For NaLiS (half-Heusler), the share of Na replaced by Ag giving a Young's modulus of 33.8 GPa (within 0.9 GPa) is determined by a series of PBE runs in GPAW. No settings other than 0, 25, 50, 75 and 100 % were considered in the runs.

A first run at 100 % gives 51.2 GPa. A value that is too high was obtained in the first run, which used the extreme setting. Only one side is therefore left, and 50 % is run next, giving 40.6 GPa. From the last two runs, a straight line suggests about 18 %. The closest setting available is 25 %, which yields 36.3 GPa. A linear estimate from the last two runs places the target at about 10 %, so the nearest available setting, 0 %, is used. It gives 34.1 GPa. With this, the tolerance is satisfied. In total, four runs were made.